Crystals that contain sulfur with a given effective electron mass

Which of 12 crystals that contain sulfur has an effective electron mass of 0.19 mₑ, within 0.03 mₑ? The effective electron mass is calculated for one candidate at a time with PBE in VASP.

Earlier calculations provide the band gap for every candidate, as shown below.

```
candidate     structure  band gap (eV)
ZnCd4Te2Se2S         Cm          0.370
MgAgAsS3             Cc          2.041
Fe2SbAsS2            Pc          0.610
Mg5TeS4           I-4m2          1.635
Mg2Zn2TeSeS2         P1          1.437
Mg2Zn4Se5S         P3m1          1.472
Li3PS4            I-42m          2.796
Sr2SI2             Ibam          3.136
Cd2SeSO8           Amm2          2.075
CaBe6CdS8         P-42m          3.015
MgCd3Se2S2         Cmm2          1.182
MgCd2S3          P6_3mc          1.594
```

Among crystals that contain sulfur, a larger band gap has mostly gone with a larger effective electron mass in earlier results. The choice of candidates follows this rule.

Starting with CaBe6CdS8, the result is 0.58 mₑ.

Too high, so the search turns to a smaller band gap, choosing MgAgAsS3 (2.041 eV), which gives 0.54 mₑ.

The value is too high. MgCd3Se2S2 is calculated next, because its band gap of 1.182 eV is smaller. The result is 0.13 mₑ.

The last two results, joined by a straight line, point to a band gap near 1.308 eV. Among those left, Mg2Zn2TeSeS2 at 1.437 eV is closest, and it gives 0.18 mₑ.

This crystal meets the criterion, and the search concludes after four runs.